**Choosing the thickness of a film with (100) faces for a desired band gap in Si2CN4 (Aea2)**

At which thickness of a film with (100) faces does the band gap of Si2CN4 (Aea2) come to 3.528 eV, within 0.005 eV? This is determined here with PBE calculations carried out in SIESTA 5.4.2. Runs can be carried out only at 5.5, 8.3, 11.1 and 13.8 Å, so the answer has to be found among these settings.

The initial run is made at 13.8 Å and gives 3.665 eV. The search began at one of the two extreme settings, and the value obtained there was too high. This leaves only the settings on a single side as options, and 11.1 Å was run next. It gave 3.653 eV. The change was in the right direction, though too small, and the setting is therefore taken further, to 8.3 Å. The result is 3.529 eV. This is within the tolerance, and the search ends here after three runs.